Among 9 crystals that contain magnesium, the search is for a crystal with a minimum direct gap of 1.00 eV, allowing 0.10 eV. Each candidate's minimum direct gap is computed in turn with RPBE in VASP 6.6.1.

Previous calculations have established the formation energy of all the candidates, which are summarised in the table below.

```
candidate          formation energy (eV/atom)
BaMg2P2 (P-3m1)                         -0.92
MgO2 (Pa-3)                             -1.55
SrMgTi2O6 (Fm-3m)                       -2.63
Mg2CdHgSe4 (Pmm2)                       -0.77
MgSiSbN (P3m1)                          -0.27
Mg2CdO3 (P3m1)                          -1.92
MgGeO3 (R-3)                            -1.95
BaMg2Sb2 (P-3m1)                        -0.77
MgO2 (R-3m)                             -1.49
```

In crystals that contain magnesium, as earlier calculations show, a higher formation energy mostly coincides with a smaller minimum direct gap. The search takes this tendency as its guide.

The first calculation, for SrMgTi2O6, yields 1.87 eV. The last result lies above the target, which points to a crystal with a higher formation energy. MgGeO3, at -1.95 eV/atom, produces 3.55 eV. The result for MgGeO3 moved away from the target, against the rule of thumb, so the formation energy is evidently not all that counts. The search continues. With the value above the target, MgSiSbN is chosen for its higher formation energy of -0.27 eV/atom. Its result is 0.21 eV. The result falls short of the target, and the search turns to a lower formation energy. The choice is Mg2CdHgSe4, at -0.77 eV/atom, which yields 0.98 eV. This is the crystal the search was meant to find, and it took four runs to reach it.